## Ti2V2AlN3 (P6_3mc): setting the lattice parameter c by pressure

At what pressure does the lattice parameter c of Ti2V2AlN3 (P6_3mc) reach 22.6558 Å, within 0.0200 Å? Calculations with PBE in VASP answer this. We may pick from 0, 4, 8 and 12 GPa. No other setting can be run.

Run one is at 0 GPa. It yields 22.9486 Å.

Here the result is too high. It is known that pressure usually shortens the lattice parameters. Following this, we try 8 GPa. It yields 22.6565 Å. This is within the tolerance. The search ends.